**Matching a required degree of spin polarisation near the Fermi level within a set of crystals of space group P-6m2**

Target: a degree of spin polarisation near the Fermi level of 59 %, within 1 %, among 8 crystals of space group P-6m2. Each candidate is calculated with r2SCAN in GPAW, one after the other. These calculations start from structures relaxed with another method, PBEsol.

Already known for every candidate is the mean atomic mass, listed here:

```
candidate,mean atomic mass (u)
Co3Rh,69.9
V2SbTe,87.8
Fe2AsBr,66.6
Co3Ag,71.2
Co3Ge2,64.4
Cr2SbTe,88.3
Co3Pd,70.8
Fe2SbTe,90.3
```

In crystals of space group P-6m2, the degree of spin polarisation near the Fermi level is mostly lower when the mean atomic mass is higher, as earlier results show. The search uses this trend to pick candidates. Calculation of Fe2SbTe comes first and gives 35 %. The result is too low, so the next candidate has a lower mean atomic mass: Co3Rh, with 69.9 u. It gives 59 %. This crystal meets the target of 59 %, found after two runs.